# Matching a target refractive index within a set of crystals that contain indium

This search asks which of 17 crystals that contain indium reaches a refractive index of 2.05, within 0.04. The refractive index is computed for a single candidate at each step, with PBEsol in the unnamed code.

Earlier work has given us the minimum direct gap for all candidates, shown in the following table.

| candidate | minimum direct gap (eV) |
|---|---|
| Sc4InN5 (I4/m) | 1.45 |
| Sc3AlInN5 (Cm) | 1.42 |
| ScInN2 (Pmmn) | 1.93 |
| MgHfIn2O6 (P-3m1) | 1.46 |
| ScGaIn2O6 (P-6m2) | 2.00 |
| AlGaIn2O6 (P-6m2) | 2.12 |
| YIn3O6 (R3) | 2.09 |
| Sc2InF9 (Cmmm) | 5.86 |
| Zn2GaIn3O8 (R-3m) | 1.44 |
| Sc3AlIn2N6 (P31m) | 1.92 |
| YGaIn2O6 (P-6m2) | 1.65 |
| ScAl2InN4 (P3m1) | 1.56 |
| AlGaInP3 (Cm) | 1.59 |
| Sc2GaIn2N5 (R-3m) | 1.75 |
| Sc4AlInN6 (C2/m) | 1.61 |
| Sc2GaIn2N5 (Cm) | 1.93 |
| In4SeS3 (Pm) | 1.34 |

Among crystals that contain indium, a larger minimum direct gap has mostly gone with a lower refractive index in earlier results, which helps us decide what to try. We start with ScGaIn2O6, whose refractive index comes out as 2.16. We need to come down, so we try a larger minimum direct gap: AlGaIn2O6 at 2.12 eV, which gives 2.07. That matches the target of 2.05, so this is the crystal we were looking for, found after two runs.